At which share of N replaced by O does AlB2PN2 (Cm) attain a lattice parameter b of 2.8931 Å, within 0.0004 Å? The question was addressed by a series of r2SCAN+rVV10 calculations in the unnamed plane-wave code. Only the settings 0, 5, 8.33 and 12.5 % can be used for the runs.

At 0 %, the first calculation yielded 2.9022 Å. The first run was made at the extreme end of the available settings, and its result was too high. Only settings on one side therefore remain, and 5 % was taken next. It gave 2.8977 Å. A straight line through the last two runs reaches the target at about 10.1 %. The nearest available setting, 8.33 %, gave 2.8952 Å. A linear estimate from the last two results places the target near 11.1 %. The closest available setting is 12.5 %, which gave 2.8933 Å. The target of 2.8931 Å is thereby met within the tolerance, and the search was stopped.